Finding the right biaxial strain in the (0001) plane for the band gap of AlInP2 (R3m)

In this part we want to find the biaxial strain in the (0001) plane at which the band gap of AlInP2 (R3m) reaches 0.82 eV, within 0.03 eV. To answer this we ran calculations with PBE in FLEUR. The runs were limited to -4.5, -3, -1.5 and 0 %, so no other settings were available to us.

The first run, at -3 %, gives 1.05 eV.
This is higher than we want, and we need a second point to see which way to go. At -1.5 % we get 1.24 eV.
Drawing a straight line through the last two results puts the target near -4.8 %, so we ran the closest available setting, -4.5 %, and got 0.81 eV.
That is within the tolerance, so the search stops here.